This section follows a search for the biaxial strain in the (0001) plane at which the mean nearest-neighbour distance of MnSe (R-3m) equals 2.740 Å within 0.002 Å, using MACE-MPA-0 in MACE. Runs exist for -2, -1, 0, +1 and +2 % and for no other settings, so the question has to be answered on this grid.

The first run, at 0 %, gives 2.718 Å. As stretching a crystal usually moves its atoms apart, and the present value is too low, the search moves towards +1 %. With this setting we obtain 2.728 Å.

The linear estimate from the last two runs is about +2.2 %. The nearest available setting is +2 %, and there the value is 2.739 Å. The result therefore meets the target of 2.740 Å within the tolerance, and we end the search.